Searching crystals that contain indium for a target longitudinal speed of sound

We are looking for a crystal among 8 crystals that contain indium whose longitudinal speed of sound is 5.755 km/s, give or take 0.060 km/s. Each candidate is calculated separately with PBE+D3(BJ) in SIESTA 5.4.2. The following table gives the known mean atomic mass for each candidate.

| candidate | structure | mean atomic mass (u) |
|---|---|---|
| ZnIn4HgS8 | F-43m | 70.1 |
| Sr2InSbO6 | P4/mmm | 50.8 |
| AlGa2In2Sb5 | Imm2 | 100.5 |
| InBSbP | R3m | 69.6 |
| GaInAsN | I2_12_12_1 | 68.4 |
| Ba2InSbO6 | P4/mmm | 60.7 |
| InBAsP | R3m | 57.9 |
| AlGaIn2O6 | P-6m2 | 42.2 |

The choice is guided by what earlier results show for crystals that contain indium: where the mean atomic mass is higher, the longitudinal speed of sound is mostly lower.

Our first candidate, AlGaIn2O6, gives a longitudinal speed of sound of 6.747 km/s. Since the result is too high, the next candidate should have a higher mean atomic mass. We take Ba2InSbO6 (60.7 u) and get 5.748 km/s. Ba2InSbO6 meets the target with 5.748 km/s, after two runs.